Screening of crystals that contain cobalt for a given density of states near the Fermi level

We looked for a density of states near the Fermi level of 1.47 states/eV per atom, within 0.03 states/eV per atom, among 11 crystals that contain cobalt. One candidate at a time was calculated with LDA in Quantum ESPRESSO. The calculations used structures that had previously been relaxed with PBE. The candidates and their known mean atomic mass are listed below.

| candidate | structure | mean atomic mass (u) |
|---|---|---|
| Mn2CrCo | Pmm2 | 55.2 |
| Mn2CoNi | Pmm2 | 56.9 |
| Co2RhIr | R-3m | 103.2 |
| Al2Co2Pt | I4/mmm | 73.4 |
| CoNi2Si6 | I4/mmm | 38.3 |
| CoCuP | P-62m | 51.2 |
| Fe2CoNi | P4mm | 57.3 |
| Cr3Co3Ge2 | P-6m2 | 59.8 |
| CoCuC2 | Amm2 | 36.6 |
| Co2Pd | I4/mmm | 74.8 |
| Co2NiPdPt2 | C2/m | 112.2 |

Among crystals that contain cobalt, a higher mean atomic mass mostly goes with a higher density of states near the Fermi level, according to earlier results. We use this to guide the search.

Al2Co2Pt was calculated first and gave a density of states near the Fermi level of 0.97 states/eV per atom.

Since the value was below the target, we chose a crystal with a higher mean atomic mass. The choice was Co2RhIr, at 103.2 u, which gave 1.49 states/eV per atom.

It is therefore the crystal that was looked for. The search required two runs.